At which volume per atom does the pressure of Sb (diamond) reach 2.8 GPa, within 0.3 GPa? To answer this, calculations with revPBE in VASP 6.6.1 are run at several settings. For this question we are restricted to runs at 38.611, 40.366, 42.122, 43.876, 45.632 and 47.387 Å³.

The first run, at 47.387 Å³, gives -2.0 GPa. The result up to this point is too low. It is known that a smaller volume means a higher pressure, so the setting has to be shifted accordingly, and with 42.122 Å³ the calculation gives 1.3 GPa. From the last two points, a straight line hits the target at about 39.7 Å³. Running at 40.366 Å³, as close as the settings allow, yields 2.8 GPa. That is within the tolerance around the target of 2.8 GPa, which brings the search to an end.